The task is to find a crystal with a density of 11.2 g/cm³, within 0.5 g/cm³, among 9 crystals of space group P4/nmm. The density of each candidate is computed separately with mBEEF in VASP.

The table lists the known mean atomic mass of every candidate.

```
candidate    mean atomic mass (u)
Na2BH4ClO4                  13.36
TaPt                       188.01
TaMoN                       96.97
TiTaN                       80.94
TaPd                       143.69
TaRuN                       98.68
ZrTaN                       95.39
TaCrN                       82.32
Na2InH4ClO4                 22.02
```

For crystals of space group P4/nmm, earlier results indicate that the density is mostly higher where the mean atomic mass is higher. The choice of candidates follows this trend.

The first run concerns TaCrN and gives 12.6 g/cm³. The result exceeds the target. We therefore choose TiTaN, whose mean atomic mass is lower (80.94 u), and obtain 10.8 g/cm³. The search therefore ends with this crystal.